Among 13 crystals that contain vanadium, which one has a Grüneisen parameter of 0.76, to within 0.04? Each candidate is calculated in turn with r2SCAN, using VASP. Earlier calculations give the Debye temperature of each candidate, as listed in the table below.

```
candidate,structure,elastic Debye temperature (K)
VGa,P4/mmm,442.73
V2Al,I4/mmm,600.28
V2Ga,I4/mmm,504.98
VMo3,Fm-3m,458.26
V3Mo,Fm-3m,289.73
V2In,I4/mmm,457.67
VCr3,Fm-3m,557.87
VSe,WC type,497.38
VInO4,Cmcm,434.68
VMo,Cmmm,400.42
VAl,Cmmm,566.40
V2Sn,I4/mmm,418.29
VAlO4,Cmcm,679.28
```

Previous work on crystals that contain vanadium shows that a higher Debye temperature mostly comes with a smaller Grüneisen parameter, which gives us a sensible order in which to try the candidates.

For V3Mo, the first candidate, the calculated Grüneisen parameter is 1.61. Since the value is too high, we try V2Ga, whose Debye temperature is higher at 504.98 K. The result is 1.45. The value lies above the target, and the next choice is therefore VAlO4, with a higher Debye temperature of 679.28 K. Its result is 0.75. That is within the tolerance, so the search ends here after three runs.